**Finding the biaxial strain in the (001) plane that gives CeGd2O3 (I-4m2) a chosen mean nearest-neighbour distance**

We want to know at which biaxial strain in the (001) plane the mean nearest-neighbour distance of CeGd2O3 (I-4m2) reaches 2.3374 Å, within 0.0010 Å. We answer this with MACE-MPA-0 calculations in MACE 0.3.16. Runs are available at 0, +1, +2 and +3 % and at no other settings.

We begin at 0 % and obtain 2.3283 Å. The value obtained so far is too low. Since stretching a crystal usually moves its atoms apart, the next run uses +2 %, which gives 2.3440 Å.

A straight line through the last two runs reaches the target at about +1.2 %. The nearest available setting is +1 %, which gives 2.3367 Å. The run at +1 % gives 2.3367 Å, which meets the target of 2.3374 Å. The search took three runs.

Each of the runs above appears in the table below, in the order it was made.

<table>
<tr><th>strain (%)</th><th>mean nearest-neighbour distance (Å)</th></tr>
<tr><td>0</td><td>2.3283</td></tr>
<tr><td>2</td><td>2.3440</td></tr>
<tr><td>1</td><td>2.3367</td></tr>
</table>